The aim was to find which of 8 single layers that contain phosphorus had an electron affinity of 3.706 eV, within 0.020 eV. The electron affinity was calculated for one candidate at a time with LAK in VASP. The crystal structures had been relaxed with PBEsol beforehand.

The candidates, with their band gap from earlier calculations, were as follows.

```
candidate  band gap (eV)
SiP                  2.5
SnPHSe3              1.7
GeP                  2.3
PbP                  0.9
SnPHS3               2.5
AlFeP2S6             0.6
HgPSeS2              2.3
SnPHO3               4.4
```

Earlier results for single layers that contain phosphorus showed that those with a larger band gap mostly had a smaller electron affinity. This guided the choice of candidates.

PbP came first and gave an electron affinity of 4.744 eV. The result was too high. Next came GeP, with a larger band gap of 2.3 eV, which gave 3.720 eV. This crystal met the target within the tolerance, so the search ended here.